Tuning of AlInSbAs (Pmm2) toward a target mean nearest-neighbour distance by means of the biaxial strain in the (100) plane

The biaxial strain in the (100) plane at which the mean nearest-neighbour distance of AlInSbAs (Pmm2) reaches 2.626 Å, within 0.002 Å, is determined from calculations with PBE in CP2K. Runs can be carried out at -0.75, 0, +0.75 and +1.5 % and at no other settings.

The initial run is performed at 0 % and gives 2.623 Å.

Because stretching a crystal usually moves its atoms apart, and the current value is too low, the search was moved to +0.75 %. There, 2.631 Å was obtained. Between the neighbouring settings 0 % and +0.75 %, the calculated values enclose the target of 2.626 Å, yet neither is close enough to it. Of the two, 0 % is closer, giving 2.623 Å. The target is estimated by linear interpolation to be reached near +0.28 %.